Target: a density of 5.49 g/cm³ (tolerance 0.01 g/cm³) for AlCu (P-1), adjusted through the biaxial strain in the (010) plane. Method: EAM, LAMMPS. The computed settings are restricted to 0, +0.8, +1.6 and +2.4 %.

The initial calculation at 0 % yields 5.59 g/cm³. It is known that stretching a crystal usually lowers its density. As the value so far is too high, the next run used +0.8 % and yielded 5.54 g/cm³. From a straight line through the previous two runs, the target is expected at about +1.60 %. The next run was therefore made at +1.6 % and gives 5.49 g/cm³. This meets the target within the tolerance, so the search terminates.